Which of 13 crystals that contain lutetium has an elastic constant C13 of 151.44 GPa, within 3.00 GPa? The elastic constant C13 is calculated for one candidate at a time, with PBEsol in GPAW 26.7.0. Earlier calculations provide the volume per atom of every candidate. The values are shown below.

```
candidate,structure,volume per atom (Å³)
LaLuO3,P3m1,14.31
LuNbO4,I4_1/amd,13.81
LuScAl2O6,P-3m1,10.84
LuCoCuP2,I-4m2,13.50
LuIn2Si,P4/mmm,20.84
LuBSe3,R-3c,23.61
LuGaIn2,P4/mmm,21.26
LuIn2Ge,P4/mmm,21.46
LuYSc2O6,R3,13.13
LuBO3,R-3c,11.22
LaLuO3,P6_3/mmc,15.85
LuTaO4,I-4m2,14.19
RbLuTe2,R-3m,34.77
```

Among crystals that contain lutetium, a larger volume per atom has mostly been found together with a lower elastic constant C13 in earlier results, and the selection was guided accordingly.

1. The search begins with LuIn2Si, which gives 57.36 GPa.
2. Since the value is too low, a candidate with a smaller volume per atom is chosen. LuScAl2O6 (10.84 Å³) gives 152.14 GPa.

The target of 151.44 GPa is matched within the tolerance by this crystal, and the search was closed after two runs.